### Which thickness of a hydrogen-capped film with (110) faces brings the electron affinity of GeSiC2 (I-42d) to a set value?

The task is to find the thickness of a hydrogen-capped film with (110) faces at which GeSiC2 (I-42d) has an electron affinity of 2.502 eV, within 0.020 eV. Calculations with PBE in CP2K provide the answer. Only the settings 6.4, 7.9, 9.5 and 11.1 Å are available for runs.

The search begins at 9.5 Å, which gives 2.582 eV. The value is above the target. A single run gives no direction, so you try 7.9 Å next and get 2.512 eV. This lies within the tolerance, so the search stops.